Matching a required elastic constant C11 within a set of crystals that contain boron

This search looked for a crystal among 14 crystals that contain boron whose elastic constant C11 was 545.39 GPa to within 20.00 GPa. Each candidate was calculated separately with PET-OMAD-S in UPET.

For each candidate, formation energy was available from earlier calculations and is shown here.

| candidate | structure | formation energy (eV/atom) |
|---|---|---|
| Al2B6AsP7 | P3m1 | −0.224 |
| NaBS2 | R3m | −0.345 |
| MgSc3B8 | P6/mmm | −0.697 |
| ZrHf2BC2 | P3m1 | −0.788 |
| Hf3AlB8 | P6/mmm | −0.770 |
| Cd3Si3B2C2 | P-6m2 | 0.733 |
| InBSbN | P3m1 | 0.096 |
| Ge2B13 | R-3m | 0.327 |
| OsB2 | P6_3/mmc | −0.232 |
| KCu2BN2 | I4/mmm | 0.001 |
| HfNb3B8 | P6/mmm | −0.859 |
| GaBAs2 | P-4m2 | 0.005 |
| HfNbB4 | P6/mmm | −0.928 |
| Al3Ga2BSb6 | P3m1 | 0.059 |

Among crystals that contain boron, a higher formation energy had mostly gone with a lower elastic constant C11 in earlier results, and the choice was guided by this.

The first candidate was Al2B6AsP7, with an elastic constant C11 of 208.06 GPa.

To bring the value up toward the target, HfNbB4 was taken next for its lower formation energy of −0.928 eV/atom. The result was 538.04 GPa.

This crystal was within the tolerance of the target, and the search ended after two runs.